Shear strain between [010] and [100] and the Fermi velocity of GeSn (Fmmm)

The target was a Fermi velocity of 8.79 ×10⁵ m/s, within 0.01 ×10⁵ m/s, for GeSn (Fmmm), to be reached by choosing the shear strain between [010] and [100]. The calculations were done with PBE in VASP. The calculations could be set up only at the following settings: 0, +0.75, +1.5 and +2.25 %.

A first run was made at 0 %, giving 8.83 ×10⁵ m/s. Starting from an extreme setting gave a value that was too high. With every remaining setting on one side, +0.75 % was tried next, and the result was 8.82 ×10⁵ m/s. Continuing the same way, the next run was made at +1.5 %, giving 8.78 ×10⁵ m/s. This met the target within the tolerance. In all, three runs were made. By interpolation between the runs, the value would be exactly 8.79 ×10⁵ m/s at about +1.313 %.